We want the biaxial strain in the (001) plane at which AlHO2 (Pmn2_1) has a mean nearest-neighbour distance of 1.372 Å, give or take 0.001 Å. The runs below use r2SCAN+rVV10 in VASP 6.6.1. Only the following settings are available for the runs: -1.5, 0, +1.5 and +3 %.

Starting at −1.5 %, the run gives 1.345 Å.

At this point the result is too low. The physics helps here: stretching a crystal usually moves its atoms apart. So 0 % is the sensible next step, and it returns 1.354 Å.

From the last two results, a straight line hits the target at roughly +3.0 %. The nearest setting, +3 %, gives 1.372 Å.

The result is within the tolerance around the target, which ends the search after three runs.

Here is the full list of runs, in the order I ran them:

| strain (%) | mean nearest-neighbour distance (Å) |
|---|---|
| −1.5 | 1.345 |
| 0 | 1.354 |
| 3 | 1.372 |